Task: find which of 13 crystals that contain oxygen has a minimum direct gap of 5.1 eV, within 0.1 eV. The minimum direct gap is calculated for one candidate at a time with PBEsol+D3(BJ) in the unnamed plane-wave code. The following table gives the mean atomic mass of every candidate, known in advance.

```
candidate         structure  mean atomic mass (u)
KLaZr2O6              I-42m                    46
Si2N2O               Cmc2_1                    20
Mg2SiSnO6                R3                    29
TiO2               I4_1/amd                    27
Mg2SnO4              spinel                    33
Al2O3                  R-3c                    20
Mg2SiO4              spinel                    20
InGaZnO4                R3m                    45
KNbO3                  P4mm                    36
Ba2ZrTiO6            P4/mmm                    51
TiO2                  Fd-3m                    27
SrSnO3     cubic perovskite                    51
Al2O3                   R3m                    20
```

Within crystals that contain oxygen, candidates with a higher mean atomic mass have mostly shown a smaller minimum direct gap in earlier results, which directs the selection.

1. The first candidate is Mg2SiSnO6, with a minimum direct gap of 3.7 eV.
2. This is too low, so the next candidate has a lower mean atomic mass: Si2N2O, with 20 u. It gives 5.1 eV.

With this crystal the target 5.1 eV is met, and the search ends after two runs.